## Y2Sc4InN7 (R3m): setting the density by varying the biaxial strain in the (11-20) plane

A density of 5.197 g/cm³, within 0.010 g/cm³, is targeted for Y2Sc4InN7 (R3m) by varying the biaxial strain in the (11-20) plane. All runs were made in VASP 6.6.1 with PBE. Apart from 0, +1, +2 and +3 %, no settings are accessible to the runs.

The initial run was done at 0 % and yields 5.350 g/cm³.

The value so far is too high. Since stretching a crystal usually lowers its density, the next run uses +2 %, which gives 5.193 g/cm³.

With this, the tolerance is satisfied and the search was stopped.